A wanted volume per atom for PtS (P4_2/mmc), reached by changing the pressure

Search over pressure for PtS (P4_2/mmc). Target volume per atom: 16.98 Å³ within 0.20 Å³. Each run is a PET-MAD-S 1.6 calculation in UPET 0.3.1. The choice is limited to 0, 4, 8 and 16 GPa. Runs at other settings are not possible.

The search starts at 0 GPa, which gives 18.63 Å³.
Pressure lowers the volume per atom. The value so far is too high. So 4 GPa is tried next. It gives 18.05 Å³.
By a straight line through the last two results, the target lies near 11.4 GPa. 8 GPa is the closest setting available. It yields 17.53 Å³.
A straight line through the last two runs reaches the target at about 12.2 GPa. The nearest available setting is 16 GPa. It gives 16.61 Å³.
Result: no available setting fits. The target of 16.98 Å³ falls between 8 GPa and 16 GPa. Neither result is within the tolerance. Best result: 16 GPa, with 16.61 Å³. A straight line between the two would hit the target near 12.8 GPa.